Suppose we need a maximum zone-centre phonon frequency without LO shift of 721.7 cm⁻¹, within 30.0 cm⁻¹, and have 13 crystals that contain bismuth to choose from. Using MACE-MPA-0 in MACE, we calculate the maximum zone-centre phonon frequency without LO shift of one candidate after another. We start from the mean nearest-neighbour distance values of the candidates, which come from earlier calculations:

```
candidate	structure	mean nearest-neighbour distance (Å)
LaSc2BiO6	I-42m	2.1619
TaBiSe4	Cmmm	2.6150
Al2In3BiAs4	R3m	2.6047
LaGa2BiO6	P-3m1	2.0339
AlNi3Bi	P-6m2	2.4299
MgTiBi2O6	R-3	2.0868
SrBi2O6	P-31m	2.2015
Pb2BiPO6	P4/mmm	2.0910
ScSn2BiO6	P4/mmm	2.2151
NbSi2BiO8	I-4m2	1.7553
RbBiO2	C2/c	2.3084
Au2SnBi	P-6m2	2.8785
Ca8Bi3SbO2	Amm2	2.7358
```

Earlier results for crystals that contain bismuth show that those with a larger mean nearest-neighbour distance mostly have a lower maximum zone-centre phonon frequency without LO shift. We use this to guide the choice.

The calculation for ScSn2BiO6, the first candidate, gives 661.7 cm⁻¹. Since the value is too low, the next candidate has a smaller mean nearest-neighbour distance: Pb2BiPO6 with 2.0910 Å, giving 994.5 cm⁻¹. A linear estimate from the last two results points to a mean nearest-neighbour distance near 2.1927 Å. The closest remaining candidate is SrBi2O6, at 2.2015 Å, which gives 577.6 cm⁻¹. The last two results give a linear estimate of about 2.1633 Å for the mean nearest-neighbour distance. Of the remaining crystals, LaSc2BiO6, at 2.1619 Å, is nearest, and it gives 718.0 cm⁻¹. This is the crystal we were looking for.